The maximum zone-centre phonon frequency without LO shift of Ga2SeS (P-6m2) is to be brought to 360.4 cm⁻¹, within 0.5 cm⁻¹, by choosing the biaxial strain in the (0001) plane. The calculations use GPAW 26.7.0 with PBE+D3(BJ). Calculations can be done at -1.5, -1, -0.5 and 0 % and at no other setting.

The first value, obtained at 0 %, is 349.5 cm⁻¹. A value that is too low at the outermost setting leaves a single direction open. The search therefore continues with -1 % and obtains 356.7 cm⁻¹. A straight line through the two latest results crosses the target near -1.51 %. The closest available setting is -1.5 %, and it yields 360.3 cm⁻¹. This is within the tolerance, and the search ends.